Search over pressure for a wanted mean nearest-neighbour distance in ScAl2 (cubic Laves)

Goal: the pressure at which ScAl2 (cubic Laves) has a mean nearest-neighbour distance of 2.7704 Å, within 0.0040 Å. Calculations with PBEsol in VASP 6.6.1. Settings other than 0, 2.5, 5 and 10 GPa cannot be run.

The first setting, 10 GPa, gives 2.7322 Å. Value too low. Because pressure usually brings the atoms closer together, the search moves to 5 GPa. Result: 2.7700 Å. The target of 2.7704 Å is met within tolerance, so the search stops here.